**Finding the biaxial strain in the (0001) plane that gives NbP (WC type) a set mean nearest-neighbour distance**

At which biaxial strain in the (0001) plane would the mean nearest-neighbour distance of NbP (WC type) come to 2.525 Å, within 0.001 Å? We answered this with PBEsol runs in VASP. The available runs covered -1.5, -0.75, 0, +0.75 and +1.5 % and no other settings.

A first run at 0 % gave 2.523 Å. So far the value had been too low. As stretching a crystal usually moves its atoms apart, the search continued at +1.5 %, where the result was 2.532 Å. The results at 0 % and +1.5 % bracketed the target. A run at +0.75 %, between the two, gave 2.528 Å. No available setting reached the target of 2.525 Å within the tolerance. It lay between the results for the neighbouring settings 0 % and +0.75 %, of which 0 % was closer at 2.523 Å. Drawing a straight line between the two gave about +0.30 %.